This example searches 9 crystals that contain nitrogen for a density of states near the Fermi level of 0.609 states/eV per atom, within 0.010 states/eV per atom. Using the unnamed code with HSEsol, we calculate the candidates one by one. The crystal structures were relaxed beforehand with r2SCAN, a different method from the one used for these values.

The mean atomic mass is already known for every candidate and is listed in the table below.

```
candidate  structure  mean atomic mass (u)
ZrHfTiN3        P3m1                    60
ZrTi3N4       I4/mmm                    36
ZrHf3N4       I4/mmm                    85
MgSc2N      P6_3/mmc                    32
ZrHfRuN3        P3m1                    69
Hf2AlN      P6_3/mmc                    99
Y4TaN5            I4                    61
ZrV3N4        I4/mmm                    38
ZrNb3N4       I4/mmm                    53
```

Earlier results for crystals that contain nitrogen show that those with a higher mean atomic mass mostly have a lower density of states near the Fermi level, and this guides the choice of candidates.

1. The first candidate is ZrHf3N4, with a density of states near the Fermi level of 0.259 states/eV per atom.
2. Below the target: a lower mean atomic mass is needed, and ZrV3N4, at 38 u, gives 0.605 states/eV per atom.

This crystal therefore meets the target, and the search stops after two runs.